The 12 candidates are crystals that contain phosphorus, and the aim is a formation energy of 0.2616 eV/atom within 0.0300 eV/atom. Calculations use PBE in VASP, one candidate per run. Earlier calculations give the following values of volume per atom for the candidates.

| candidate | volume per atom (Å³) |
|---|---|
| Bi4P (I4/mmm) | 28.53 |
| Er3NiB5P2 (Cmcm) | 12.85 |
| NbP (NiAs type) | 15.95 |
| AlGa7SbP7 (Cm) | 21.88 |
| NaYZn6P5 (I4mm) | 18.76 |
| Li2Mn2AsP (P4mm) | 15.57 |
| Ge3Sn3P6N2 (P-6) | 23.44 |
| LiPSe2 (P4/mmm) | 18.27 |
| Al5Sb2AsP2 (P1) | 24.75 |
| GaSbAsP (Pm) | 25.79 |
| TaNb2P3 (I4/mmm) | 16.29 |
| NaCaIn3P4 (P-43m) | 27.05 |

The choice was guided by earlier results for crystals that contain phosphorus: where the volume per atom is larger, the formation energy is mostly higher as well. The first candidate is Al5Sb2AsP2, with a formation energy of -0.3827 eV/atom. The result is too low, so a crystal with a larger volume per atom is taken next: Bi4P, with 28.53 Å³. It gives 0.2477 eV/atom. This crystal matches the target, so the search is stopped. Total: two runs.